# Shear strain ε_xz as a control on the energy above the undeformed crystal of ZnGeP2 (chalcopyrite)

Calculations with PBEsol in the unnamed code are used to determine the shear strain ε_xz at which ZnGeP2 (chalcopyrite) has an energy above the undeformed crystal of 0.9 meV/atom, to within 0.2 meV/atom. It should be kept in mind that the calculations were restricted to +0.4, +0.8, +1.2 and +1.6 %.

A first calculation at +1.6 % gives a value of 4.2 meV/atom.

The current value is too high, and the physics offers a clear guide here: the energy rises as the crystal is deformed further. Following this, the search turns to +0.8 %, where the value is 1.0 meV/atom.

That result is close enough to the target, so no further runs are needed. In total the search took two runs.